### Matching a desired minimum direct gap within a set of crystals of space group R3

To find a crystal among 9 crystals of space group R3 whose minimum direct gap is 4.217 eV, within 0.080 eV, we run RPBE calculations in SIESTA for one candidate at a time. The following table gives the formation energy of the candidates, as found in earlier calculations.

```
candidate  formation energy (eV/atom)
Sc3InO6                       -2.8958
LaYSc2O6                      -3.3279
Na2TaNbO6                     -2.5170
LaSc3O6                       -3.3737
TaNbCu2O6                     -1.8682
Sc3AlO6                       -3.2271
Li2TaNbO6                     -2.5679
TaNbAg2O6                     -1.8723
ScAl2InO6                     -2.5795
```

For crystals of space group R3, a higher formation energy mostly goes with a smaller minimum direct gap, as earlier results show. We use this to choose among the candidates.

1. For Na2TaNbO6, the first candidate, the result is 2.547 eV.
2. The result is too low. Following the rule of thumb, we pick LaYSc2O6, which has a lower formation energy of -3.3279 eV/atom, and obtain 4.143 eV.

The result agrees with 4.217 eV within the tolerance, so this is the crystal that was sought.